### Selecting crystals that contain rhodium by density of states near the Fermi level

The target is a density of states near the Fermi level of 0.5 states/eV per atom, within 0.1 states/eV per atom, among 8 crystals that contain rhodium. Each candidate is calculated in turn with TM, using VASP.

Below, the volume per atom of each candidate is given as found in earlier calculations.

| candidate | volume per atom (Å³) |
|---|---|
| CuRh2 (I4/mmm) | 13.1 |
| TaRh3 (Cu3Au type) | 14.4 |
| RhIr (R-3m) | 13.9 |
| Cu3Rh (Cmmm) | 12.1 |
| PtRhSi (half-Heusler) | 14.7 |
| RhIrWMo (Pmmm) | 14.7 |
| NbPtRh2 (P4/mmm) | 14.7 |
| AlCuRh2 (P4/mmm) | 12.9 |

Within crystals that contain rhodium, earlier results link a larger volume per atom to a lower density of states near the Fermi level in most cases, which guides the choice of candidates. Starting with Cu3Rh gives 0.7 states/eV per atom. Too high a value calls for a larger volume per atom. The candidate AlCuRh2, with 12.9 Å³, is calculated next and gives 1.0 states/eV per atom. With AlCuRh2, the result moves the wrong way, which shows that volume per atom alone does not decide the outcome. Since the result exceeds the target, TaRh3 follows, its volume per atom being larger at 14.4 Å³. The result is 0.5 states/eV per atom. Here the crystal that was looked for is found, and no further candidates are needed.